**Adjusting pressure in HgS (rock salt) until the lattice parameter a matches the target**

I am searching for the pressure that brings the lattice parameter a of HgS (rock salt) to 5.48 Å, within 0.01 Å. Each run is a PBE calculation in VASP. The settings open to me are 0, 2, 4, 6 and 8 GPa, and nothing else.

Run 1 at 0 GPa: 5.58 Å. So far the result is too high. I know that pressure usually shortens the lattice parameters, so the next setting to try was 2 GPa. It gave 5.53 Å. Drawing a straight line through the last two points puts the target near 4.0 GPa. At 4 GPa, the nearest available, the result is 5.48 Å. Good enough: the result is within tolerance, and I made three runs in total.